Using Quantum ESPRESSO with PBEsol, we locate the pressure at which CdPbSe2 (R3m) reaches a mean nearest-neighbour distance of 2.687 Å to within 0.003 Å. The available settings are limited to 0, 1, 2 and 4 GPa.

At 0 GPa, the first calculation yields 2.708 Å.

So far the result is too high. From physics, pressure usually brings the atoms closer together. This points to 2 GPa, and the run gives 2.670 Å.

A linear estimate from the last two runs places the target near 1.1 GPa. We run the closest available setting, 1 GPa, and obtain 2.689 Å.

This satisfies the tolerance, and the search concludes.